Our task is to find, among 8 crystals that contain manganese, a crystal whose degree of spin polarisation near the Fermi level is 48 %, within 2 %. Each candidate is calculated in turn with RPBE, using GPAW. The crystal structures used here had been relaxed beforehand with PBEsol.

For every candidate the mean atomic mass is known beforehand, and we list it below.

| candidate | structure | mean atomic mass (u) |
|---|---|---|
| Sr2TiMnTe6 | P-3m1 | 104.36 |
| Mn3Ge | Pm-3n | 59.36 |
| MnCoB2 | Pmn2_1 | 33.87 |
| Mn3Fe3Sn2 | P4mm | 71.22 |
| Mn3Rh3Sn2 | P4mm | 88.87 |
| MnReS4 | P2/m | 61.56 |
| MnCoO3 | R-3 | 32.37 |
| MnNiSeS | Pmc2_1 | 56.17 |

For crystals that contain manganese, earlier results suggest that mean atomic mass and degree of spin polarisation near the Fermi level mostly move in opposite directions. A candidate with a higher mean atomic mass is therefore likely to have a lower degree of spin polarisation near the Fermi level, and we choose accordingly. The first candidate is Mn3Fe3Sn2, and its degree of spin polarisation near the Fermi level comes out as 13 %. We fall short of the target, so the next candidate is MnCoB2, with a lower mean atomic mass of 33.87 u. Its result is 48 %. This is the crystal we were looking for, and the search ends here after two runs.